The question is at which biaxial strain in the (0001) plane the volume per atom of ZrTaSi2 (R-3m) reaches 18.339 Å³, within 0.030 Å³. Calculations with r2SCAN in the unnamed plane-wave code answer it. Values can be obtained at -2, -1, 0, +1 and +2 %, but not in between.

The search starts at +2 %. This gives 18.430 Å³. The result so far is too high. Since stretching a crystal usually gives it more volume, the next setting is +1 %. It gives 18.329 Å³. This lies close enough to the target of 18.339 Å³. The search stops after two runs. Interpolating between the runs gives about +1.10 % for exactly 18.339 Å³.